Setting the mean nearest-neighbour distance of Na4MgTe2Cl2 (I4/mmm) by strain along [110] under uniaxial stress

This section determines the strain along [110] under uniaxial stress at which Na4MgTe2Cl2 (I4/mmm) has a mean nearest-neighbour distance of 2.7877 Å, within 0.0005 Å, using PBE in CP2K. At present, runs can be set up at -2.25, -1.5, -0.75 and 0 % only.

Starting at 0 %, the calculation yields 2.7983 Å.

It is known that stretching a crystal usually moves its atoms apart. As the current value is too high, the next setting is -1.5 %, and it gives 2.7919 Å.

From a linear estimate through the last two runs, the target lies at about -2.48 %. The closest setting, -2.25 %, gives 2.7877 Å.

This lies within the tolerance, and the search ends here.